We determine the pressure for which the lattice parameter a of AgPtRu2 (P3m1) equals 2.733 Å within 0.002 Å, and we do so by running r2SCAN calculations in VASP. For this question, the available settings are 0, 4, 8 and 12 GPa, and we cannot compute any values in between.

The search starts at 0 GPa, where the result is 2.747 Å. So far the result is too high. We know that pressure usually shortens the lattice parameters. This points to 4 GPa, which yields 2.734 Å. The search stops here, with two runs in total, because this value matches 2.733 Å closely enough.